The task is to find the biaxial strain in the (0001) plane at which the mean nearest-neighbour distance of AlGaInP3 (P3m1) reaches 2.4169 Å, within 0.0008 Å. Calculations with PET-OMat-S in UPET answer it. The search is limited to 0, +1, +2 and +3 %. Runs cannot be made at any other setting.

A first calculation at 0 % gives 2.4063 Å.

So far the result is too low. Since stretching a crystal usually moves its atoms apart, the search moves to +2 %. That run gives 2.4170 Å.

The result meets the target of 2.4169 Å within the tolerance. The search stops after two runs.

By interpolation, the setting for exactly 2.4169 Å is about +1.98 %.